For Nb3Al2Mo3 (Pmm2), we look for the strain along [100] under uniaxial stress that gives a volume per atom of 15.956 Å³ within 0.010 Å³. The volume per atom is calculated with PBEsol, using VASP. The available settings are -0.8, 0, +0.8 and +1.6 %. Values between them cannot be run.

At 0 %, the first run gives 15.888 Å³.

The next run uses +0.8 % and gives 15.955 Å³. This choice follows from two facts: the value so far is too low, and stretching a crystal usually gives it more volume.

This is within the tolerance, so the search ends.